Sr2MnO3 (C2/c): biaxial strain in the (001) plane required for a given mean nearest-neighbour distance

Task: find the biaxial strain in the (001) plane that brings the mean nearest-neighbour distance of Sr2MnO3 (C2/c) to 2.132 Å (tolerance 0.002 Å). Method: PBEsol, program: VASP. The calculations are restricted to the settings -2, -1, 0, +1 and +2 %.

A first calculation at +1 % returns 2.148 Å. With the value too high, the next setting is chosen on the side indicated by physics: stretching a crystal usually moves its atoms apart. This gives -1 %, with the result 2.131 Å. The deviation from the target 2.132 Å is within the tolerance. The search ends here.